### GaAs (zinc blende): setting the density by varying the pressure

The aim is to find the pressure that brings the density of GaAs (zinc blende) to 5.55 g/cm³, with a tolerance of 0.03 g/cm³. Runs were done with PBEsol in VASP. Calculations can be carried out at 0, 2, 4 and 8 GPa only.

The initial run was done at 0 GPa and yields 5.30 g/cm³.

The value so far is too low. Since pressure raises the density, the next run uses 4 GPa, which gives 5.57 g/cm³. This falls within the tolerance, so the search is complete after two runs.